This search goes through 12 crystals that contain sulfur, calculating one density at a time with Stillinger-Weber in LAMMPS, until one comes within 0.10 g/cm³ of 4.87 g/cm³.

The table below lists the mean atomic mass of each candidate, which is already known.

\begin{tabular}{lrr}
\hline
candidate & structure & mean atomic mass (u) \\
\hline
CdHgSeS & P222\_1 & 106.01 \\
Cd2Hg5S7 & R3m & 103.73 \\
Hg4TeSeS2 & P1 & 134.13 \\
Cd5HgS6 & Cm & 79.58 \\
Zn3Se2S & P3m1 & 64.36 \\
ZnCd2Hg3Te3S3 & Cm & 114.25 \\
Zn3CdTe2S2 & P3m1 & 78.48 \\
Hg5Se2S3 & I-4m2 & 125.71 \\
Zn8Se5S3 & R3m & 63.38 \\
Zn2Cd3Te2S3 & Cm & 81.94 \\
Cd4HgSe4S & R3m & 99.82 \\
Cd5Hg3Te6SeS & P1 & 127.53 \\
\hline
\end{tabular}

Among crystals that contain sulfur, earlier results suggest that the density is mostly higher when the mean atomic mass is higher. The search makes use of this trend.

We begin with Cd4HgSe4S. Its density comes out as 6.10 g/cm³. Since the result is above the target, we look for a lower mean atomic mass. Zn3CdTe2S2, at 78.48 u, gives 5.18 g/cm³. The linear estimate from the last two results is a mean atomic mass of about 71.29 u. The closest remaining candidate is Zn3Se2S, with 64.36 u, and it yields 4.89 g/cm³. The search ends here, as this crystal matches what we were looking for.